Here is how I found the biaxial strain in the (0001) plane at which KPd2O3 (R-3m) has a volume per atom of 17.091 Å³, to within 0.020 Å³. All runs were done with PBE in GPAW 26.7.0. Bear in mind that the calculations can be set up at -1, -0.5, 0, +0.5 and +1 % and at no other settings.

The first setting was -0.5 %, with a result of 17.203 Å³.
Since the value was too high and stretching a crystal usually gives it more volume, the sensible next step was -1 %. It gave 17.087 Å³.
Since this lies within the tolerance, the search was complete after two runs.
An interpolation between the runs puts exactly 17.091 Å³ at around -0.983 %.